r2SCAN+D3(BJ) calculations in the unnamed plane-wave code, done one candidate at a time, are used to find which of 11 sheets that contain tellurium has an effective electron mass within 0.010 mₑ of 0.349 mₑ.

The table below gives the minimum direct gap for each candidate, taken from earlier calculations.

```
candidate            form  minimum direct gap (eV)
YSiTe3           2 layers                      1.3
Ga3In3TeSe5      2 layers                      1.6
Ga2TeSe      single layer                      1.7
CdMoTeO6         2 layers                      3.6
GaTeCl       single layer                      2.9
Sb2Te3           2 layers                      0.6
ThTe3            2 layers                      0.9
Sb6Te4Se4S   single layer                      1.1
TiGeTe6          2 layers                      0.5
GeBiTe3      single layer                      1.7
As2Te2S          2 layers                      1.0
```

The choice is guided by earlier results for sheets that contain tellurium, in which a larger minimum direct gap mostly goes with a larger effective electron mass. The first candidate is Sb2Te3, and its effective electron mass comes out as 0.104 mₑ. Since the result is below the target, the next candidate should have a larger minimum direct gap. We choose YSiTe3 (1.3 eV), which gives 0.354 mₑ. So YSiTe3 is the crystal we were looking for, with a result of 0.354 mₑ.